# Finding the biaxial strain in its plane at which GaTe (single layer) reaches a given minimum direct gap

We seek the biaxial strain in its plane at which GaTe (single layer) has a minimum direct gap of 1.36 eV, to within 0.03 eV. The minimum direct gap is calculated with PBEsol using GPAW 26.7.0. Consider only 0, +0.75, +1.5 and +3 %, since runs at any other setting are not possible here.

A first calculation at 0 % gives 1.98 eV. The first value is too high, and it was obtained at an end of the range. Only one direction is left. Setting +0.75 % gives 1.81 eV. The line through the two most recent results meets the target at roughly +2.74 %. Rounded to an available setting, this is +3 %, giving 1.36 eV. This meets the target of 1.36 eV within the tolerance. The search ends after three runs.